The runs below search 11 films with (110) faces for one with an electron affinity of 2.055 eV, within 0.100 eV. Candidates are taken in turn, and each is calculated with LDA in PySCF 2.15.1. The geometries come from an earlier relaxation with PBEsol and were kept as they were for the present calculations.

Earlier calculations supply the band gap of the candidates, and the table below gathers these values.

| candidate | crystal structure | film | band gap (eV) |
|---|---|---|---|
| CsCl(110) | CsCl type | 5.8 Å | 4.282 |
| CdSe(110) | zinc blende | 6.5 Å | 1.429 |
| Pb2TeS(110) | P4/mmm | 6.3 Å | 0.738 |
| GaP(110) | zinc blende | 11.5 Å | 0.980 |
| Hg2TeSe(110) | – | 9 Å, Te at the surface | 0.486 |
| CsI(110) | rock salt | 8.1 Å | 3.124 |
| InAs(110) | zinc blende | 4.3 Å | 1.480 |
| HgSe(110) | – | 9 Å, Se at the surface | 0.551 |
| Cd2SeS(110) | – | 8 Å, S at the surface | 0.270 |
| Hg2SeS(110) | – | 9 Å, S at the surface | 0.565 |
| PbTe(110) | rock salt | 11.4 Å | 0.184 |

Since earlier results for films with (110) faces show that those with a larger band gap mostly have a smaller electron affinity, the band gap served as a guide in choosing the next candidate. A first calculation, for CsCl(110), returns 1.273 eV. Since the value lies below the target, the search moves to a smaller band gap and takes CsI(110) (3.124 eV), which yields 2.036 eV. This crystal is therefore the one the search was looking for, found after two runs.